# Finding the pressure that gives Si3Ge5 (P3m1) the wanted change in volume per atom

I want to know at which pressure the change in volume per atom of Si3Ge5 (P3m1) comes to -1.23 %, within 0.09 %. To find out, I run MACE-MPA-0 calculations in MACE. The settings at which I am able to carry out runs are 0.5, 1, 1.5 and 2 GPa.

A run at 0.5 GPa comes first, and it yields -0.64 %. Since I began at an extreme setting and the value was too high, every remaining candidate lies on one side of it. I therefore move to 1 GPa and obtain -1.25 %. That is close enough to the target of -1.23 %, and I stop after two runs. Between the runs, an interpolation places exactly -1.23 % at roughly 0.984 GPa.